**Search of crystals that contain aluminium for a set value of maximum zone-centre phonon frequency without LO shift**

Among 11 crystals that contain aluminium, one with a maximum zone-centre phonon frequency without LO shift of 449.5 cm⁻¹ is wanted, to within 10.0 cm⁻¹. The maximum zone-centre phonon frequency without LO shift is obtained for each candidate in turn with PET-OMat-S, using UPET 0.3.1.

Earlier calculations provide the mean nearest-neighbour distance of every candidate, as listed in the following table.

| candidate | structure | mean nearest-neighbour distance (Å) |
|---|---|---|
| Al5In3Au4 | P-42m | 2.671 |
| AlGa4Sb3N2 | R3m | 2.272 |
| Zn2AlCuSe4 | I-42m | 2.443 |
| CaAl2InAs | P3m1 | 2.756 |
| Al6SbP5 | P3m1 | 2.407 |
| Al3BSbP3 | P3m1 | 2.319 |
| AlGaSbP | Pmm2 | 2.491 |
| TiMn6Al3As3 | P-6m2 | 2.534 |
| Al2PN | Pmn2_1 | 2.030 |
| MnAlNiAu | Pmmm | 2.684 |
| Al5Ni4Pt | P4/mmm | 2.519 |

Earlier results for crystals that contain aluminium show that those with a larger mean nearest-neighbour distance mostly have a lower maximum zone-centre phonon frequency without LO shift. This trend, which holds for crystals that contain aluminium, guides the choice of candidates.

Beginning with Al3BSbP3, the result is 585.2 cm⁻¹. This is too high, so the next candidate has a larger mean nearest-neighbour distance: TiMn6Al3As3, with 2.534 Å. It gives 430.1 cm⁻¹. A linear estimate from the last two results places the target at a mean nearest-neighbour distance of about 2.507 Å. The nearest remaining candidate is Al5Ni4Pt, at 2.519 Å, which yields 352.0 cm⁻¹. The result for Al5Ni4Pt moved away from the target, against the rule of thumb, so mean nearest-neighbour distance is not all that counts. The search continues. Since the result falls short of the target, Al6SbP5 is chosen next for its smaller mean nearest-neighbour distance of 2.407 Å. Its value is 449.4 cm⁻¹. This is the crystal sought, as its value is close enough to 449.5 cm⁻¹.